### Searching among crystals of three elements for a prescribed formation energy

This section follows a search among 13 crystals of three elements for a formation energy of −1.12 eV/atom, within 0.10 eV/atom, in which the candidates are calculated one at a time with SevenNet-0 in SevenNet.

The mean nearest-neighbour distance of each candidate is already known from earlier calculations and is listed in the following table.

| candidate | mean nearest-neighbour distance (Å) |
|---|---|
| LaFeS3 (cubic perovskite) | 2.4451 |
| La3ScO6 (R-3) | 2.2355 |
| ZnNiTe2 (P-3m1) | 2.6762 |
| Co2NiSi6 (Immm) | 2.3170 |
| Si3GeSn2 (P3m1) | 2.4949 |
| CsCu2Cl3 (Cmcm) | 2.5506 |
| Sc4ZnPb (P-6m2) | 2.9577 |
| AlCo2Ag (P-6m2) | 2.5656 |
| ZrGeO4 (P4/nbm) | 1.8778 |
| Cd2AsCl (P3m1) | 2.6453 |
| Sc4CdPb (P-6m2) | 3.0100 |
| Zr2CO (Fd-3m) | 2.3119 |
| ZnSiO3 (R-3) | 1.8286 |

In earlier results for crystals of three elements, the mean nearest-neighbour distance and the formation energy have mostly risen together, so that a larger mean nearest-neighbour distance points to a higher formation energy. This serves as a guide for the search.

1. The search starts with ZrGeO4, and the result is −2.50 eV/atom.
2. This is too low, so a crystal with a larger mean nearest-neighbour distance comes next: Zr2CO, whose mean nearest-neighbour distance is 2.3119 Å. It gives −1.76 eV/atom.
3. Joining the last two results by a straight line suggests a mean nearest-neighbour distance of about 2.6873 Å for the target. Among the crystals not yet calculated, ZnNiTe2, with 2.6762 Å, lies nearest, and its result is −0.19 eV/atom.
4. The last two results, read as a straight line, place the target at a mean nearest-neighbour distance of about 2.4604 Å. This points to LaFeS3, the nearest of the remaining candidates at 2.4451 Å, which gives −1.16 eV/atom.

This meets the target −1.12 eV/atom within the tolerance, and the search among the crystals concludes after four runs.